This part of the work searches over pressure for RuPbO4 (Cmmm) until its mean nearest-neighbour distance matches 2.002 Å to within 0.002 Å, using PBE calculations in VASP 6.6.1. The available settings are 0, 4, 8 and 12 GPa, and nothing in between can be run.

Starting from 0 GPa, we get 2.025 Å. Our current value is too high, and pressure usually brings the atoms closer together. That tells us which side to search, so the next setting was 4 GPa, giving 2.013 Å. The linear estimate from the two most recent runs is about 7.7 GPa, so we went to the nearest available setting, 8 GPa. That gives 2.001 Å. That result falls inside the tolerance, which completes the search.